Selection of a crystal by net spin moment per atom from crystals that contain germanium

The aim was to find which of 8 crystals that contain germanium had a net spin moment per atom of 0.998 μB, within 0.030 μB. The net spin moment per atom was calculated for one candidate at a time with optB86b-vdW in VASP 6.6.1. All structures were taken from prior relaxations with PBE.

Earlier calculations had already given the density of states near the Fermi level for every candidate. These values are shown in the table.

```json
[
  {"candidate": "TiCo4Ge (P-6m2)", "DOS within 0.2 eV of the Fermi level (states/eV per atom)": 1.070},
  {"candidate": "Co4PtGe (P-6m2)", "DOS within 0.2 eV of the Fermi level (states/eV per atom)": 1.264},
  {"candidate": "VFeIrGe (F-43m)", "DOS within 0.2 eV of the Fermi level (states/eV per atom)": 0.808},
  {"candidate": "VFeNiGe (F-43m)", "DOS within 0.2 eV of the Fermi level (states/eV per atom)": 1.132},
  {"candidate": "Co4GeSn (P-6m2)", "DOS within 0.2 eV of the Fermi level (states/eV per atom)": 1.408},
  {"candidate": "VFeCoGe (F-43m)", "DOS within 0.2 eV of the Fermi level (states/eV per atom)": 0.521},
  {"candidate": "Fe3GeSn (R3m)", "DOS within 0.2 eV of the Fermi level (states/eV per atom)": 0.609},
  {"candidate": "MnCoGe (P6_3/mmc)", "DOS within 0.2 eV of the Fermi level (states/eV per atom)": 0.788}
]
```

The choice of candidates followed a trend seen in earlier results for crystals that contain germanium: where the density of states near the Fermi level was higher, the net spin moment per atom was mostly smaller. For Fe3GeSn, the first candidate, the result was 1.165 μB. Too high. A higher density of states near the Fermi level was sought, and MnCoGe, at 0.788 states/eV per atom, gave 1.015 μB. The match was found here, after two runs.